Which of these 15 crystals of space group Amm2 that contain bismuth has a volume per atom of 31.1 Å³, give or take 1.0 Å³? One candidate at a time, PBE calculations in VASP 6.6.1 answer that.

For all candidates, the mean atomic mass is known beforehand:

| candidate | mean atomic mass (u) |
|---|---|
| NiPdBi2 | 145.8 |
| Fe2Cu9Bi2Sb | 87.4 |
| TiFeBi2O6 | 61.8 |
| Cs3RbPd2Bi2As2 | 126.5 |
| Ca8BiSb3O2 | 66.2 |
| Mn2PbBi | 131.5 |
| Ba2TaBiO6 | 76.1 |
| KSn2BiO6 | 58.1 |
| Ca8Bi3SbO2 | 78.7 |
| Mg14SiBi | 36.1 |
| KTi2BiO6 | 44.0 |
| Mn2BiSb | 110.2 |
| Ba3Mg2Hf3Bi10 | 171.4 |
| Cs2PdBiAs | 131.2 |
| Ga4Bi3As | 122.6 |

To pick the next candidate, it helps that earlier results for crystals of space group Amm2 that contain bismuth show the volume per atom mostly rising with the mean atomic mass: a higher mean atomic mass tends to mean a larger volume per atom.

Starting with Cs3RbPd2Bi2As2, the result is 38.9 Å³.

That is too high, so a crystal with a lower mean atomic mass comes next: Fe2Cu9Bi2Sb, whose mean atomic mass is 87.4 u. It gives 15.6 Å³.

Based on a straight line through the previous two results, a mean atomic mass of about 113.4 u should do it. That makes Mn2BiSb (110.2 u) the best choice left, and it gives 20.5 Å³.

To bring the value up, Ga4Bi3As is next, as its mean atomic mass is higher (122.6 u). The result is 31.0 Å³.

Close enough: this is the crystal that was wanted.